### A search of crystals that contain beryllium for a specified density

The task was to identify which of 12 crystals that contain beryllium has a density of 2.48 g/cm³ within 0.10 g/cm³. The density was computed successively for individual candidates with r2SCAN in GPAW.

The known values of the mean atomic mass for the candidates are given in the following table.

<table>
<tr><th>candidate</th><th>mean atomic mass (u)</th></tr>
<tr><td>BePbS2 (P3m1)</td><td>70.08</td></tr>
<tr><td>BeGeTeC (I2_12_12_1)</td><td>55.31</td></tr>
<tr><td>BeGeAs2 (I-42d)</td><td>57.87</td></tr>
<tr><td>BeF2 (P3_121)</td><td>15.67</td></tr>
<tr><td>ZnBeS2 (P-4m2)</td><td>34.63</td></tr>
<tr><td>BeSe (wurtzite)</td><td>43.99</td></tr>
<tr><td>MgBe2P2 (P-3m1)</td><td>20.86</td></tr>
<tr><td>Be4Se3S (P-43m)</td><td>38.13</td></tr>
<tr><td>Be4Te3Se (P-43m)</td><td>62.23</td></tr>
<tr><td>ZnBeGaCuS4 (I-4)</td><td>41.99</td></tr>
<tr><td>Be2HgP2 (P-3m1)</td><td>56.11</td></tr>
<tr><td>BeTe (NiAs type)</td><td>68.31</td></tr>
</table>

The choice of candidates was guided by earlier results for crystals that contain beryllium, in which a higher mean atomic mass mostly goes with a higher density.

1. For BeTe, the first candidate, the calculation yields 5.86 g/cm³.
2. With the value above the target, the search moved to MgBe2P2, a crystal with a lower mean atomic mass (20.86 u), which gives 2.42 g/cm³.

This agrees with the target of 2.48 g/cm³ within the tolerance, so this crystal is the one sought, identified after two runs.